The question here is which biaxial strain in its plane brings the minimum direct gap of Pb2SeS (single layer) to 1.343 eV, within 0.007 eV. We answer it with WC calculations in PySCF 2.15.1. Before these calculations, the structures had been relaxed with PBEsol. Runs are possible at -1.5, -0.75, 0, +0.75 and +1.5 %, and at no other settings.

To begin with, a run at 0 % gives 1.264 eV. That is too low, and a single run does not show which way to go, so the next run is at -1.5 %. It gives 1.210 eV. Drawing a straight line through the last two results puts the target near +2.19 %. We take +1.5 %, the closest setting on offer, and get 1.346 eV. That is within the tolerance, so the search ends here after three runs.